**Finding the biaxial strain in the (100) plane that gives Na2CO3 (C2/m) a set density**

The question is which biaxial strain in the (100) plane brings the density of Na2CO3 (C2/m) to 2.447 g/cm³, within 0.006 g/cm³. Each run uses PBE in VASP. Runs can be made at 0, +1.2, +2.4 and +3.6 % and at no other settings.

Starting at +2.4 % gives 2.372 g/cm³. Because stretching a crystal usually lowers its density, a value that is too low points to +1.2 %. That setting gives 2.411 g/cm³. On a straight line through the last two points, the target lies at about +0.1 %. A run at the nearest setting, 0 %, gives 2.450 g/cm³. That is close enough to 2.447 g/cm³, within tolerance, so no further run is made.